**Which of the crystals of space group Pmm2 has the effective hole mass we want?**

The search here runs through 11 crystals of space group Pmm2, looking for an effective hole mass of 2.215 mₑ within 0.030 mₑ. Each candidate is calculated in turn with PBEsol, using GPAW 26.7.0.

Previous calculations supply the band gap for all of the candidates, collected here.

| candidate | band gap (eV) |
|---|---|
| TiSnPb2O6 | 2.131 |
| Mg2Cd2Te2SeS | 1.137 |
| KScTi2O6 | 2.984 |
| Al2GaInSb4 | 0.484 |
| MgCdSeS | 1.571 |
| Li2HfPbSe4 | 0.370 |
| BeCdSeS | 1.516 |
| MgZnHg2Te4 | 0.303 |
| Si3Ge | 0.347 |
| CaZrTiPbO6 | 2.261 |
| ZnCdSnO3 | 0.368 |

Among crystals of space group Pmm2, a larger band gap has mostly gone together with a larger effective hole mass in earlier results, and that pattern guides the search.

The first candidate is Si3Ge, and its effective hole mass comes out as 0.183 mₑ.

To bring the value up, a crystal with a larger band gap is chosen: KScTi2O6, at 2.984 eV. It gives 2.216 mₑ.

That matches the target of 2.215 mₑ, so this crystal is the one sought.